The task is to find, among 13 lead-doped crystals, a crystal with a change in volume per atom of 1.24 %, to within 0.10 %. Each candidate is calculated separately with rVV10 in the unnamed plane-wave code.

Before we begin, it helps to see what is known. Earlier calculations give the following distances to the site's neighbours for the candidates.

| candidate | crystal structure | defect | mean distance to neighbours (Å) |
|---|---|---|---|
| BiSbTe3 | R3m | Pb-doped, cell of 35 atoms | 3.2731 |
| In3Te4 | R-3m | Pb-doped, cell of 28 atoms | 3.2047 |
| GeSb4Te7 | P-3m1 | Pb-doped, cell of 48 atoms | 3.2347 |
| SnSb4Te7 | P-3m1 | Pb-doped, cell of 36 atoms | 3.2647 |
| Bi2Sb2Te5S | Cm | Pb-doped, cell of 30 atoms | 3.2479 |
| HgSe | P3_221 | Pb-doped, cell of 24 atoms | 3.0248 |
| Bi3Te2S | P-3m1 | Pb-doped, cell of 36 atoms | 3.2511 |
| Bi3SbTe5Se | Cm | Pb-doped, cell of 40 atoms | 3.2346 |
| SnSe2 | CdI2 type | Pb-doped, cell of 27 atoms | 2.9174 |
| GeS2 | P4_2/nmc | Pb-doped, cell of 54 atoms | 2.5430 |
| GaTlSeS | P-6m2 | Pb-doped, cell of 32 atoms | 3.0175 |
| HfIn2Se3 | P2_1/m | Pb-doped, cell of 24 atoms | 3.2586 |
| Ga3InTeS3 | P3m1 | Pb-doped, cell of 32 atoms | 2.9819 |

Earlier results for lead-doped crystals show that those with a larger distance to the site's neighbours mostly have a smaller change in volume per atom. We use this to guide the choice.

Our first calculation is for Pb-doped GeSb4Te7. The change in volume per atom is -0.13 %. The value is below the target. We therefore choose Pb-doped SnSe2, which has a smaller distance to the site's neighbours of 2.9174 Å, and obtain -0.13 %. We are below the target, so the next crystal should have a smaller distance to the site's neighbours. Pb-doped GeS2 fits, with 2.5430 Å, and gives 1.30 %. That is close enough to 1.24 %, and the search ends with this crystal.